### Mean nearest-neighbour distance of Si2GeO6 (C222) as a function of biaxial strain in the (010) plane

This section determines, by PBEsol calculations in VASP 6.6.1, the biaxial strain in the (010) plane that brings the mean nearest-neighbour distance of Si2GeO6 (C222) to 1.642 Å within 0.001 Å. The set of permitted settings is restricted to 0, +1, +2 and +3 %.

At 0 % the calculation yields 1.630 Å. The setting +1 % is chosen next, since the value so far is too low and stretching a crystal usually moves its atoms apart. The calculation at +1 % gives 1.634 Å. The linear estimate based on the last two runs is +3.0 %. At +3 %, the nearest setting available, the result is 1.642 Å. The result lies within the tolerance, so the search ends here.